The question was which of 9 crystals that contain tin had a formation energy of -0.736 eV/atom, within 0.040 eV/atom. We calculated the formation energy one candidate at a time, with PET-OMat-S in UPET. The table shows the volume per atom of the candidates, as found in earlier calculations.

| candidate | structure | volume per atom (Å³) |
|---|---|---|
| MoSn2 | P6_222 | 20.0 |
| PdSn | NiAs type | 20.7 |
| Zn4SnS5 | R3m | 21.5 |
| NbCoSn | half-Heusler | 17.8 |
| HfSnSe4 | I4_1/a | 25.0 |
| Si2SnC | Fmm2 | 19.0 |
| Fe2RuSn3 | Imma | 18.7 |
| CuAuSnBi | P3m1 | 22.9 |
| CdSn2Te2Se | P3m1 | 30.1 |

Among crystals that contain tin, a larger volume per atom had mostly gone with a lower formation energy in earlier results. We used this to choose.

A first calculation on NbCoSn gave a formation energy of -0.314 eV/atom. That was too high. So a crystal with a larger volume per atom came next: Zn4SnS5, with 21.5 Å³. It gave -0.711 eV/atom. This was the crystal we were looking for. The search stopped.